### Searching crystals of two elements for a chosen Debye temperature

Which of 10 crystals of two elements has a Debye temperature of 399 K, within 10 K? To answer this, we calculate the Debye temperature with LDA in VASP, one candidate at a time.

The table below lists the mean nearest-neighbour distance of each candidate, taken from earlier calculations.

```
candidate            mean nearest-neighbour distance (Å)
FeAs2 (Pnnm)                                       2.314
MgO (rock salt)                                    2.081
MgRh (CsCl type)                                   2.643
NbP (I4_1md)                                       2.509
CaLi2 (cubic Laves)                                3.178
SnS (rock salt)                                    2.846
TiMo2 (CdI2 type)                                  2.660
Ni3Si (Cu3Au type)                                 2.428
NbAs (I4_1md)                                      2.591
VZn3 (Cu3Au type)                                  2.632
```

The choice is guided by earlier results for crystals of two elements. In these, a larger mean nearest-neighbour distance mostly comes with a lower Debye temperature.

The first candidate is Ni3Si, with a Debye temperature of 589 K. This is above the target. A larger mean nearest-neighbour distance should help. MgRh has a mean nearest-neighbour distance of 2.643 Å, and its result is 413 K. A linear estimate from the two most recent results suggests a mean nearest-neighbour distance of roughly 2.660 Å. The closest candidate left is TiMo2, at 2.660 Å, which yields 396 K. Since the result lies within the tolerance of the target, this is the crystal we were searching for.